Screening crystals of space group P3m1 for a target minimum direct gap

We searched among 13 crystals of space group P3m1 for one with a minimum direct gap of 1.603 eV, within 0.100 eV, calculating the minimum direct gap with LAK in VASP for one candidate at a time. The crystal structures used in these calculations had been relaxed beforehand with PBE.

Each candidate's mean atomic mass was known beforehand and is given in the table below.

<table>
<tr><th>candidate</th><th>mean atomic mass (u)</th></tr>
<tr><td>YAlBN3</td><td>28</td></tr>
<tr><td>LaBiS3</td><td>89</td></tr>
<tr><td>Si3Sn2C5</td><td>38</td></tr>
<tr><td>SiGeSn2</td><td>85</td></tr>
<tr><td>Cd3Hg3Se5S</td><td>114</td></tr>
<tr><td>Be2CdHgTe4</td><td>105</td></tr>
<tr><td>Ge2Sn4Te5Se</td><td>111</td></tr>
<tr><td>Be2CdHgSe4</td><td>81</td></tr>
<tr><td>LaScAl2O6</td><td>33</td></tr>
<tr><td>MgZn2SeS2</td><td>50</td></tr>
<tr><td>Be2CdHgS4</td><td>57</td></tr>
<tr><td>ZrSi7C8</td><td>24</td></tr>
<tr><td>Ga2In3BN6</td><td>48</td></tr>
</table>

For crystals of space group P3m1, a higher mean atomic mass has mostly been found alongside a smaller minimum direct gap in earlier results, which informed the order in which candidates were examined. For the first candidate, Cd3Hg3Se5S, we obtain a minimum direct gap of 0.193 eV. As the value lies below the target, the search continued with Be2CdHgS4, which has a lower mean atomic mass of 57 u and gives 1.841 eV. This is above the target, so we turned to a crystal with a higher mean atomic mass, namely Be2CdHgSe4 (81 u), which gives 1.277 eV. Taken together with the rule that guided the search, the results so far place the desired crystal at a mean atomic mass between 57 u and 81 u. None of the candidates that remain untried falls within this interval, so the search ends here without a match. The closest value obtained was that of Be2CdHgS4, at 1.841 eV.